**How the pressure is chosen to give SiGe5 (I-4m2) a wanted volume per atom**

The task is to find the pressure at which SiGe5 (I-4m2) has a volume per atom of 21.790 Å³, within 0.050 Å³. For this, calculations are made with Tersoff in LAMMPS 22 Jul 2025. It should be kept in mind that runs are possible at 0, 1.5, 3 and 4.5 GPa and at no other settings.

The search is started at 0 GPa, where 22.162 Å³ is obtained. The result obtained so far is too high. This can be corrected by using the fact that pressure lowers the volume per atom. On that basis 1.5 GPa is chosen, giving 21.763 Å³. This is within the tolerance, so the search is complete. By interpolation between the runs, a value of exactly 21.790 Å³ is expected at about 1.40 GPa.